**Tuning the minimum direct gap of Ca2GeSnF8 (P4mm) by pressure**

We seek the pressure at which Ca2GeSnF8 (P4mm) has a minimum direct gap of 3.64 eV, to within 0.01 eV. The minimum direct gap is calculated with rVV10 using Quantum ESPRESSO 7.5. Consider only 0, 1, 2, 3 and 4 GPa, since runs at any other setting are not possible here.

The run at 0 GPa returns 3.75 eV. The first value is too high, and it was obtained at an end of the range. Only one direction is left. Setting 2 GPa gives 3.64 eV. The value is accepted. In total, two runs were made.